# A target density among crystals of space group Pm that contain arsenic

Question: which of 15 crystals of space group Pm that contain arsenic has a density of 5.306 g/cm³, within 0.070 g/cm³? The density is calculated with r2SCAN in VASP, one candidate at a time.

Already known for all candidates is the mean atomic mass:

```json
[
  {"candidate": "B2AsP", "mean atomic mass (u)": 31.9},
  {"candidate": "AlInSbAs", "mean atomic mass (u)": 84.6},
  {"candidate": "AlGa2As2N", "mean atomic mass (u)": 55.0},
  {"candidate": "Ga2AsP", "mean atomic mass (u)": 61.3},
  {"candidate": "GaIn2Sb2As", "mean atomic mass (u)": 103.0},
  {"candidate": "Al2In3AsP2N2", "mean atomic mass (u)": 56.3},
  {"candidate": "TaNbAsP", "mean atomic mass (u)": 94.9},
  {"candidate": "Al6Sb3As2P", "mean atomic mass (u)": 59.0},
  {"candidate": "Sc3B5As8", "mean atomic mass (u)": 49.3},
  {"candidate": "Al3GaSb3As", "mean atomic mass (u)": 73.9},
  {"candidate": "Al2In4B2Sb3As5", "mean atomic mass (u)": 79.7},
  {"candidate": "Al2AsP", "mean atomic mass (u)": 40.0},
  {"candidate": "ScAlGaInAs4", "mean atomic mass (u)": 69.5},
  {"candidate": "Al3InAs4", "mean atomic mass (u)": 61.9},
  {"candidate": "Al7InSb3As2P3", "mean atomic mass (u)": 57.0}
]
```

For crystals of space group Pm that contain arsenic, earlier results suggest that the density is mostly higher where the mean atomic mass is higher, so the choice follows the mean atomic mass. The search starts with GaIn2Sb2As, which gives 5.546 g/cm³. This is too high. The next candidate should have a lower mean atomic mass. TaNbAsP, at 94.9 u, gives 9.466 g/cm³. TaNbAsP breaks the rule of thumb and moves away from the target. Since mean atomic mass is not all that counts, the search goes on. To come down, the next choice is Al2AsP, whose mean atomic mass of 40.0 u is lower. It gives 3.068 g/cm³. From the last two results, a straight line points to a mean atomic mass near 59.2 u. Al6Sb3As2P is nearest among those left, with 59.0 u, and gives 3.827 g/cm³. The result is too low. Next comes Al2In4B2Sb3As5, whose mean atomic mass is higher (79.7 u). It gives 5.263 g/cm³. That matches the target of 5.306 g/cm³, so this is the crystal sought, found after five runs.